For Zn8Se3S5 (P3m1), the question was which biaxial strain in the (0001) plane would bring the in-plane stress to -3.305 GPa, within 0.300 GPa. Runs with PBEsol in VASP were made to settle it. The available settings were -2, -1, +1 and +2 %, and no calculations were made between or beyond them.

The search started with a run at -1 %, which gave -1.487 GPa. The result so far was too high. Since more stretching needs more tensile stress, the next run used -2 %, which gave -3.123 GPa. This fell within the tolerance, so the search was complete after two runs.